Selecting crystals of three elements by their minimum direct gap

Calculations with mBJ in VASP were used to find which of 11 crystals of three elements has a minimum direct gap of 1.7 eV, within 0.1 eV. We calculated one candidate at a time. The geometries come from an earlier relaxation with rev-vdW-DF2. For all candidates, the mean atomic mass is known in advance, as listed below.

| candidate | mean atomic mass (u) |
|---|---|
| B2PN (Pmm2) | 16.65 |
| ZnGeO2 (Cmc2_1) | 42.50 |
| GeSnO2 (P4mm) | 55.83 |
| GeSnSe2 (P4mm) | 87.32 |
| AlBN2 (Pmm2) | 16.45 |
| GeSnO2 (Cm) | 55.83 |
| GeSnS2 (P4mm) | 63.86 |
| GeSnS2 (Pma2) | 63.86 |
| GeSnO2 (Cmc2_1) | 55.83 |
| SrSnO2 (P4mm) | 59.58 |
| Ge2TeS (R3m) | 76.23 |

Among crystals of three elements, a higher mean atomic mass mostly goes with a smaller minimum direct gap, according to earlier results. We use this to guide the search.

GeSnSe2 was calculated first and gave a minimum direct gap of 0.6 eV.

To raise the result, the next candidate needed a lower mean atomic mass. GeSnS2 (P4mm), with 63.86 u, gave 0.8 eV.

With the result below the target, we turned to ZnGeO2, whose mean atomic mass of 42.50 u is lower. It yielded 3.2 eV.

The last result exceeded the target. We therefore moved to a higher mean atomic mass and calculated SrSnO2 (59.58 u), obtaining 1.6 eV.

It is therefore the crystal that was looked for. The search required four runs.